## Exercise: screening crystals of space group I4/mmm for a chosen Young's modulus

Which of 10 crystals of space group I4/mmm has a Young's modulus of 283.6 GPa, within 10.0 GPa? I calculate the Young's modulus with MACE-MPA-0 in MACE, one candidate at a time. From earlier calculations I already know the mean nearest-neighbour distance of every candidate:

```
candidate	mean nearest-neighbour distance (Å)
HfNb4N5	2.216
Co4Rh	2.494
Ti2NbN3	2.087
Ti2Nb2CN3	2.151
HfMn4Al8	2.570
CoNiPt2	2.653
Ti4TaC5	2.157
Sr5Se4O	2.881
SrMnIn2	3.094
Ba3Ru2O7	2.225
```

Earlier results for crystals of space group I4/mmm show that those with a larger mean nearest-neighbour distance mostly have a lower Young's modulus. I use this to choose the next candidate.

I begin the search with Ti2NbN3 and obtain 346.5 GPa.

Since the value is too high, I move to Ba3Ru2O7, whose mean nearest-neighbour distance is larger at 2.225 Å. The result is 123.4 GPa.

By a straight line through the two latest results, the target should lie at a mean nearest-neighbour distance near 2.126 Å. The remaining crystal closest to this is Ti2Nb2CN3 (2.151 Å). Its result is 381.1 GPa.

I draw a straight line through the last two points and read off a mean nearest-neighbour distance of about 2.179 Å. Among those left, Ti4TaC5 (2.157 Å) is nearest, and I get 516.1 GPa.

The rule of thumb fails for Ti4TaC5, whose result moved away from the target. Clearly mean nearest-neighbour distance does not decide everything. I continue. Since the value is too high, I move to HfNb4N5, whose mean nearest-neighbour distance is larger at 2.216 Å. The result is 276.8 GPa.

With this result I have found the crystal I was looking for.